At which share of Cu replaced by Ag does the maximum zone-centre vibration frequency of CuI (zinc blende) come to 146.5 cm⁻¹, within 0.6 cm⁻¹? I tried to answer this with PET-OMAD-S calculations in UPET. I could only run the calculations at 0, 25, 50 and 75 %, so the answer has to come from those settings.

The first calculation, at 25 %, comes out at 152.7 cm⁻¹.

Too high, but a single run does not show which way the value moves. A second run at 0 % gives 154.7 cm⁻¹.

Since that went the wrong way, I switched to 50 % on the other side, which gives 146.3 cm⁻¹.

This falls within the tolerance, and I stopped there.

Interpolated between the runs, the point of exactly 146.5 cm⁻¹ comes at about 49.2 %.